### Choosing the share of Sb replaced by P for a set lattice parameter c in InAlSb2 (R3m)

The question is which share of Sb replaced by P brings the lattice parameter c of InAlSb2 (R3m) to 7.0367 Å within 0.0400 Å. It is answered by runs with LDA in VASP. Runs are possible only at 0, 16.7, 50, 83.3 and 100 %.

The search begins at 16.7 %, which gives 7.5475 Å. This is too high. One run does not show which way to go, so a second run follows at 83.3 %. It gives 7.0154 Å. This meets the target of 7.0367 Å. The search took two runs. For exactly 7.0367 Å, interpolation between the runs gives about 80.6 %.